We look for a bulk modulus of 167.4 GPa, within 8.0 GPa, among 12 crystals of space group Fm-3m. Each candidate gets its own PET-MAD-S 1.6 calculation in UPET. The volume per atom of every candidate has been calculated before. These values appear in the table.

| candidate | volume per atom (Å³) |
|---|---|
| Cs2NaScCl6 | 28.9 |
| InMo3 | 16.7 |
| Ba2ZnWS6 | 22.7 |
| Ta3W | 17.4 |
| Ta3Mo | 17.4 |
| Cs2CdPbH6 | 17.4 |
| K2SnI6 | 42.6 |
| Ta3Nb | 18.2 |
| Cs2PtI6 | 42.4 |
| NbW3 | 16.4 |
| Sr2VAlO6 | 10.9 |
| Rb2WCl6 | 27.0 |

For crystals of space group Fm-3m, volume per atom and bulk modulus mostly move in opposite directions in earlier results. A larger volume per atom thus points to a lower bulk modulus. This rule is limited to crystals of space group Fm-3m.

1. The search begins with Ta3Nb. The result is 126.7 GPa.
2. Too low. Next comes Sr2VAlO6, whose volume per atom is smaller at 10.9 Å³. Its result is 184.3 GPa.
3. By a linear estimate, the target corresponds to a volume per atom of about 13.0 Å³. Among those left, NbW3 (16.4 Å³) is closest. The calculation gives 202.1 GPa.
4. Contrary to the rule of thumb, NbW3 moved the result away from the target. The volume per atom does not account for everything. More candidates follow. Since the result is too high, the next choice is Ta3W, with a larger volume per atom of 17.4 Å³. The calculation gives 162.3 GPa.

This crystal meets the target. No further candidates are needed.